The goal is a strain normal to the plane of -0.5 % for HfO2 (P4_2/nmc), within 0.1 %. We vary the biaxial strain in the (001) plane and calculate each setting with SevenNet-l3i5 in SevenNet. The workflow accepts only -1.6, -0.8, +0.8 and +1.6 % as settings, so the answer has to come from this list.

Starting at +0.8 %, we obtain -0.3 %.

With the value too high, we turn to +1.6 %, because a crystal that is stretched in a plane usually gets thinner across it. This run gives -0.6 %. The result falls within the tolerance, and we stop after two runs.